# Minimum direct gap among crystals that contain oxygen

The question considered here is which of 12 crystals that contain oxygen has a minimum direct gap of 6.7 eV, within 0.2 eV. The minimum direct gap is calculated for one candidate at a time with r2SCAN+D3(BJ) in VASP 6.6.1. Before these calculations, the structures were relaxed with a different method, PBEsol. The mean atomic mass is already known for each candidate and is listed below:

```
candidate,mean atomic mass (u)
K2Sn2O3 (I2_13),52
SiO2 (P6_422),20
CdSnO3 (R32),56
SiGeO4 (Pmn2_1),27
Zn3CdO4 (P3m1),47
Ga2O3 (R-3c),37
Cu2O (Pn-3m),48
Si2CO6 (C222),18
Si3GeO8 (Immm),24
Al2O3 (C2/c),20
Bi2SCl2O (P-4m2),89
SiO2 (Fddd),20
```

Within crystals that contain oxygen, earlier calculations show that a smaller minimum direct gap mostly accompanies a higher mean atomic mass. Candidates are chosen with this in mind.

The first calculation concerns CdSnO3, and the result is 1.2 eV. A lower mean atomic mass is called for, as the last value was too low. For SiO2 (P6_422), with a mean atomic mass of 20 u, the calculation gives 6.3 eV. Being too low, this result points to a crystal with a lower mean atomic mass. The choice falls on Si2CO6 (18 u), which yields 6.7 eV. This crystal is the one sought, and the search concludes after three runs.